## A numerical search through crystals of three elements for a wanted Fermi velocity

The question is which of 13 crystals of three elements has a Fermi velocity of 5.2 ×10⁵ m/s, within 0.2 ×10⁵ m/s. I calculate the Fermi velocity for one candidate at a time with optB88-vdW in VASP. The crystal structures were relaxed beforehand with PBEsol.

The candidates and their known mean atomic masses:

| candidate | mean atomic mass (u) |
|---|---|
| V2MnFe (P4/mmm) | 53 |
| PdPtW (Imm2) | 162 |
| NbVN2 (P3m1) | 43 |
| NbWSi2 (Immm) | 83 |
| CuPd2Sb (P-6m2) | 100 |
| MnAl2Co (P4/mmm) | 42 |
| AlWAs (I4mm) | 95 |
| Hg2PF (R3m) | 113 |
| TaMnB2 (Amm2) | 64 |
| ZrWC2 (P-6m2) | 75 |
| CrFeSb2 (P-3m1) | 88 |
| MnBe2Co (Heusler) | 33 |
| MnCoNi2 (P2/m) | 58 |

Guide for the search: among crystals of three elements, earlier results show that a higher mean atomic mass mostly comes with a higher Fermi velocity.

For the first candidate, MnAl2Co, the result is 3.2 ×10⁵ m/s. The last value is too low. I continue with CrFeSb2, whose mean atomic mass of 88 u is higher, and get 3.2 ×10⁵ m/s. Since the result falls short of the target, I choose Hg2PF, with a higher mean atomic mass of 113 u. It yields 5.3 ×10⁵ m/s. With this crystal the target is met, and I end the search after three runs.